The task is to find, among 10 crystals of space group R3m, one with a mean nearest-neighbour distance of 2.469 Å within 0.009 Å. The mean nearest-neighbour distance is calculated with GFN1-xTB in tblite, candidate by candidate. The mean atomic mass of each candidate is already known:

```
candidate    mean atomic mass (u)
AlGaIn2P4                   56.28
Al7Sb2As2P3                 48.23
Si9Sn5                      60.45
Al2In2As3N                  65.30
GaB4P2N3                    21.69
Al4Ga3As6N                  55.76
Al4As2PN                    37.84
Ga3InSbP3                   67.33
SiGe                        50.36
Al5P4N                      27.28
```

In earlier results for crystals of space group R3m, the mean nearest-neighbour distance is mostly larger where the mean atomic mass is higher. This is used to pick candidates.

Run 1, Al7Sb2As2P3: 2.402 Å. The result is below the target, so the next candidate has a higher mean atomic mass. SiGe, at 50.36 u, gives 2.466 Å. That matches the target of 2.469 Å, so this crystal is the one sought. The search ends after two runs.